Using MACE with MACE-MPA-0, we vary the strain along [100] under uniaxial stress for Ga7AsP6 (Imm2) until its mean nearest-neighbour distance comes to 2.3899 Å, within 0.0003 Å. We can run the calculation at -2, -1, 0, +1 and +2 %, but not at any other setting.

We start at 0 % and obtain 2.3889 Å. So far the result is too low. It is known that stretching a crystal usually moves its atoms apart. This points to +2 % as the next setting, which yields 2.3907 Å. From the last two runs, a linear estimate gives +1.1 %. At +1 %, the closest available setting, the result is 2.3899 Å. The result is close enough to 2.3899 Å, and no further runs are needed.